Here we search among 8 crystals that contain manganese for a net spin moment per atom of 2.23 μB. A result within 0.04 μB counts as a match. We calculate the candidates one after another with rSCAN in VASP. The atomic positions and cell shapes come from an earlier relaxation with PBEsol. Here are the candidates together with their densities of states near the Fermi level, taken from earlier calculations.

| candidate | structure | DOS within 0.2 eV of the Fermi level (states/eV per atom) |
|---|---|---|
| MnNi | CsCl type | 0.5 |
| LiMn2InO4 | Pmm2 | 0.1 |
| Mn5Cu3 | I4/mmm | 0.6 |
| Mn2PdPt | F-43m | 0.7 |
| MnFeCo2Ni4 | Pmm2 | 0.6 |
| Mn2FePt | F-43m | 0.8 |
| Mn3Al5Ag2 | P4/mmm | 0.4 |
| MnFe6CoNi2 | P4mm | 0.7 |

Among crystals that contain manganese, a higher density of states near the Fermi level mostly goes together with a larger net spin moment per atom, as earlier results show. This gives us a useful hint for choosing the next candidate.

First we take Mn2FePt, for which the net spin moment per atom is 2.67 μB.

The result is above the target. Moving to a lower density of states near the Fermi level leads to Mn5Cu3, whose density of states near the Fermi level is 0.6 states/eV per atom. The calculation gives 2.21 μB.

We can stop here: this crystal meets the target of 2.23 μB.